Which of 13 crystals of space group Cm has a formation energy of -0.44 eV/atom, within 0.04 eV/atom? To find out, we run r2SCAN+D3(BJ) calculations in the unnamed code, one candidate per run.

We can write down the volume per atom for each candidate, since earlier calculations already give it:

```
candidate       volume per atom (Å³)
AlGa2In3N6                      13.1
AlGa2In3Sb6                     31.5
ZrHf3Te4Se3S                    28.1
Si2TeS3                         27.8
BaSrTi2O6                       12.3
GaInSbAs                        28.2
HfTiV2Si8                       13.7
Al2Ga4Tl6Se9S3                  27.0
Bi2Sb4Te9                       33.5
Bi3SbTe3Se3                     31.5
BiSbTe3                         33.9
Si5Ge2C5                        15.2
Bi4TeSe5                        30.4
```

So for crystals of space group Cm, earlier results say the volume per atom and the formation energy mostly rise together. A larger volume per atom tends to mean a higher formation energy, and we pick on that basis. The first candidate is Bi3SbTe3Se3, and it gives -0.31 eV/atom. That is too high, so a crystal with a smaller volume per atom comes next: Bi4TeSe5, with a volume per atom of 30.4 Å³. It gives -0.39 eV/atom. The result exceeds the target, and the search turns to a smaller volume per atom. The choice is GaInSbAs, at 28.2 Å³, which yields -0.27 eV/atom. So GaInSbAs is a step the wrong way, which tells us there's more to this than the volume per atom. To bring the value down, Al2Ga4Tl6Se9S3 is taken next, with a smaller volume per atom of 27.0 Å³. It gives -0.46 eV/atom. So this is the crystal we were looking for.